You wanted to know which of the 15 crystals of space group P-6m2 has a maximum zone-centre phonon frequency without LO shift of 715 cm⁻¹, within 30 cm⁻¹. Since the maximum zone-centre phonon frequency without LO shift has to be calculated for one candidate at a time, I ran them one after another with r2SCAN in the unnamed plane-wave code.

Below is a table of the candidates with their mean atomic mass, known in advance.

```
candidate	mean atomic mass (u)
Zr2HfNbN4	63.7
CaZnO2	34.4
Ta3VN4	81.2
LiIn2TlC2	77.5
NbMo2CN2	54.1
Y2ScAlO6	34.6
VW3N4	82.3
Ge3C	57.5
ScAlBi2O6	58.6
HfAlW	129.8
TiMoC2	42.0
WN2	70.6
TiWSi2	72.0
Cu3Ag3Sn2	94.0
Cu3Pd3Sn2	93.4
```

The choice was guided by earlier results for crystals of space group P-6m2, where those with a higher mean atomic mass mostly have a lower maximum zone-centre phonon frequency without LO shift. To begin with I took NbMo2CN2, which gave 673 cm⁻¹. The value fell short, so I went on to TiMoC2, whose mean atomic mass of 42.0 u is lower. It came out at 698 cm⁻¹. That makes this crystal the one being looked for, and the search stops here.